### Searching crystals that contain nickel for a chosen density of states near the Fermi level

Which of 11 crystals that contain nickel has a density of states near the Fermi level of 1.111 states/eV per atom, within 0.030 states/eV per atom? We calculate the density of states near the Fermi level with PBEsol in GPAW, one candidate at a time.

The table below collects the volume per atom of the candidates, taken from earlier calculations.

```json
[
  {"candidate": "CoNi3 (I4/mmm)", "volume per atom (Å³)": 10.434},
  {"candidate": "In2Ni3PBr (R3m)", "volume per atom (Å³)": 16.305},
  {"candidate": "ZrNi4Ag (F-43m)", "volume per atom (Å³)": 12.786},
  {"candidate": "ZrNiPt2Ge4 (Pm)", "volume per atom (Å³)": 16.473},
  {"candidate": "NbNi4 (I4/m)", "volume per atom (Å³)": 11.628},
  {"candidate": "NbNi4Sn (F-43m)", "volume per atom (Å³)": 12.811},
  {"candidate": "CoNiRu2 (Cm)", "volume per atom (Å³)": 11.911},
  {"candidate": "Ti2NiPdSi4 (Pm)", "volume per atom (Å³)": 13.879},
  {"candidate": "Ni2Pd2SiGe3 (Pm)", "volume per atom (Å³)": 14.210},
  {"candidate": "CoNi2W (F-43m)", "volume per atom (Å³)": 11.576},
  {"candidate": "NbGaNi2 (Heusler)", "volume per atom (Å³)": 12.933}
]
```

The choice of candidate is guided by earlier results for crystals that contain nickel, in which a larger volume per atom mostly came with a lower density of states near the Fermi level. For NbNi4Sn, the first candidate, the calculated density of states near the Fermi level is 0.835 states/eV per atom. The value lies below the target. We therefore choose a crystal with a smaller volume per atom, namely CoNi2W (11.576 Å³), which gives 1.130 states/eV per atom. Since this is close enough to 1.111 states/eV per atom, we have found the crystal and stop here after two runs.